Searching crystals with the zinc-blende structure for a wanted band gap

Target: a band gap of 1.269 eV, within 0.050 eV, among 9 crystals with the zinc-blende structure. Each candidate is calculated separately with PBEsol in Elk. The geometries used here were relaxed with PBE first.

Each candidate's mean atomic mass is already available. The list:

```
candidate  mean atomic mass (u)
BP                         20.9
AlN                        20.5
TaGe                      126.8
CdTe                      120.0
GaSb                       95.7
TcN                        55.5
CdSe                       95.7
SiC                        20.0
CdS                        72.2
```

The choice leans on earlier results for crystals with the zinc-blende structure, where a higher mean atomic mass has mostly meant a smaller band gap.

TcN goes first and comes out at 0.000 eV.

Too low. Going to a lower mean atomic mass, I picked SiC (20.0 u), which gives 1.258 eV.

That is the one. Finished after two runs.